**Tuning the volume per atom of TiCdH3F3 (Pmmm) by strain along [010] under uniaxial stress**

We ask at which strain along [010] under uniaxial stress the volume per atom of TiCdH3F3 (Pmmm) reaches 15.320 Å³, within 0.030 Å³, and answer with PBEsol calculations in GPAW 26.7.0. Runs are available at -2.4, -1.2, 0, +1.2 and +2.4 % and at no other setting.

We start at 0 % and obtain 15.005 Å³. It is known that stretching a crystal usually gives it more volume. As the present result is too low, the search continues with +2.4 % and finds 15.330 Å³. That meets the target of 15.320 Å³ within the tolerance, and the search stops after two runs. Interpolating between the runs, we expect exactly 15.320 Å³ at about +2.33 %.